Matching a target effective electron mass within a set of crystals of space group C2/m that contain oxygen

Among 9 crystals of space group C2/m that contain oxygen, we look for one whose effective electron mass comes to 0.20 mₑ, with a tolerance of 0.03 mₑ. We compute the effective electron mass candidate by candidate, using r2SCAN+D4 in the unnamed code. From earlier calculations, I already know the band gap of every candidate:

\begin{tabular}{lr}
\hline
candidate & band gap (eV) \\
\hline
Bi8TeSe3O8 & 0.634 \\
Ba2Cu2O3 & 2.192 \\
SrCaO4 & 3.555 \\
Na2Al3AgO6 & 2.858 \\
Al2Ga2SiO8 & 4.512 \\
MgZn4O5 & 2.138 \\
NaAl3Ag2O6 & 1.963 \\
Bi8Te3SeO8 & 0.319 \\
Zn2AlGa2InO8 & 2.966 \\
\hline
\end{tabular}

Among crystals of space group C2/m that contain oxygen, a larger band gap mostly goes with a larger effective electron mass, according to earlier results. This guides which candidate I pick next.

The search opens with Bi8Te3SeO8, which gives 0.16 mₑ. Since the last value is too low, the next candidate is Bi8TeSe3O8, with a larger band gap of 0.634 eV. We obtain 0.18 mₑ. The result falls within the tolerance, so this is the crystal the search is after.